### Search among cadmium-doped crystals for a given substitution energy

A substitution energy of 0.94 eV, with a tolerance of 0.10 eV, is to be found among 9 cadmium-doped crystals. Each candidate is calculated separately with r2SCAN+D3(BJ) in the unnamed code. The following table lists the previously calculated distance to the site's neighbours of each candidate.

```
candidate	crystal structure	defect	mean distance to neighbours (Å)
ThAl2Au2	P4/nmm	Cd-doped, cell of 30 atoms	2.65
GaIn2Se3	P1	Cd-doped, cell of 36 atoms	2.66
SiC	P6_3mc	Cd-doped, cell of 48 atoms	2.16
LiTaO3	R3c	Cd-doped, cell of 40 atoms	2.34
ZnCu2SiS4	Pmn2_1	Cd-doped, cell of 32 atoms	2.51
ScGaCu2O4	P-3m1	Cd-doped, cell of 32 atoms	2.23
GaIn3Te2Se2	P3m1	Cd-doped, cell of 32 atoms	2.79
Al2GaTe3	C2/m	Cd-doped, cell of 36 atoms	2.80
GaInAs2	R3m	Cd-doped, cell of 28 atoms	2.63
```

For cadmium-doped crystals, earlier results show that a larger distance to the site's neighbours mostly goes with a lower substitution energy. This was used to guide the choice.

Cd-doped LiTaO3 was calculated first and gives 4.26 eV.

As the result is above the target, Cd-doped GaIn3Te2Se2 was chosen next for its larger distance to the site's neighbours (2.79 Å). This gives 0.82 eV.

As the result is below the target, Cd-doped GaIn2Se3 was chosen next for its smaller distance to the site's neighbours (2.66 Å). This gives 0.94 eV.

With the target of 0.94 eV matched within tolerance, the search ends at this crystal after three runs.